The task is to find, among 10 crystals of space group I4/mmm that contain antimony, one whose density equals 7.49 g/cm³ to within 0.20 g/cm³. Candidates are calculated one after another with PET-OMat-S, using UPET 0.3.1. For each candidate, the mean atomic mass is available in advance, as shown here.

| candidate | mean atomic mass (u) |
|---|---|
| InCu4Sn2Sb | 91 |
| BaHfSb2 | 140 |
| Sr4Sb2O | 87 |
| InPd4Sn2Sb | 112 |
| InAu4Sn2Sb | 158 |
| Ni4Sn2BiSb | 100 |
| BaCrSb2 | 108 |
| Al3Sb | 51 |
| InAg4Sn2Sb | 113 |
| PbSb2As2O9 | 53 |

Previous results for crystals of space group I4/mmm that contain antimony reveal that the mean atomic mass and the density tend to rise together, those with a higher mean atomic mass mostly having a higher density. This helps to narrow the search. The first calculation, for InPd4Sn2Sb, yields 8.86 g/cm³. The result exceeds the target, and the search turns to a lower mean atomic mass. The choice is InCu4Sn2Sb, at 91 u, which yields 7.51 g/cm³. This crystal is therefore the one sought, and the search ends here.